Determination of the strain along [0001] under uniaxial stress at which TaNbGaCo3 (P-6m2) attains a specified density

Calculations with PET-OMat-S in UPET 0.3.1 are used to establish the strain along [0001] under uniaxial stress that gives TaNbGaCo3 (P-6m2) a density of 10.94 g/cm³, to within 0.01 g/cm³. Runs are limited to the following settings: -2.4, -1.6, -0.8 and 0 %.

Starting at 0 %, the calculation yields 10.84 g/cm³. A value that is too low has been obtained up to this point. Given that stretching a crystal usually lowers its density, the next run is made at -1.6 %. The result is 10.91 g/cm³. From a straight line through the two latest points, the target is expected at about -2.29 %. A run at -2.4 %, the nearest possible setting, gives 10.94 g/cm³. Agreement with the target within the tolerance is reached, and the search is closed, three runs having been made.

The following table lists every run mentioned in the preceding text, in the sequence in which the runs were made.

| strain (%) | density (g/cm³) |
|---|---|
| 0 | 10.84 |
| -1.6 | 10.91 |
| -2.4 | 10.94 |